The band gap of ZrSnS4 (P2/m) is to be brought to 0.638 eV, within 0.010 eV. The required number of layers is found by runs with r2SCAN+rVV10, done in VASP. No settings other than 1, 2, 3 and 5 layers can be used for the runs.

A first run at 2 layers gives 0.561 eV.

Too low a value is obtained. One run does not show the direction. A second run is therefore made at 3 layers, with 0.508 eV.

The last change moved away from the target. So 1 layer is tried instead. The result is 0.644 eV.

The tolerance is met, so no further runs are needed.